**Which of the crystals of two elements has the wanted minimum direct gap?**

This example searches 8 crystals of two elements for a minimum direct gap of 4.454 eV, within 0.100 eV. Using GPAW 26.7.0 with WC, we calculate the candidates one by one. The following table shows the volume per atom of the candidates, as found in earlier calculations.

| candidate | structure | volume per atom (Å³) |
|---|---|---|
| Sn3N4 | Fd-3m | 13.1 |
| Mg3P2 | P-3m1 | 19.3 |
| HfO2 | rutile | 12.5 |
| PbF2 | fluorite | 16.9 |
| MgF2 | rutile | 10.9 |
| GeSe2 | I-42d | 26.5 |
| TlF | CsCl type | 18.1 |
| CdTe | wurtzite | 33.9 |

The choice is guided by earlier results for crystals of two elements. In these, a larger volume per atom mostly comes with a smaller minimum direct gap.

First we calculate GeSe2 and obtain 1.541 eV. As the value falls short of the target, a crystal with a smaller volume per atom is chosen next. This is PbF2, at 16.9 Å³, and the result is 4.397 eV. With this result the search ends: this crystal is the one that was looked for.